I want the strain normal to the plane of Fe2Co2NiPt (Amm2) to come to 3.634 %, within 0.300 %, and I search for the biaxial strain in the (001) plane that achieves this with MACE-MPA-0 calculations in MACE 0.3.16. You can choose among -2, -1, +1 and +2 %, since these are the settings at which runs can be done.

My first run, at +1 %, gives -1.537 %. The value so far is too low. Since a crystal that is stretched in a plane usually gets thinner across it, I know which side to search on, and I try -2 % next. It gives 3.563 %. Close enough: the search finishes here, after two runs in total.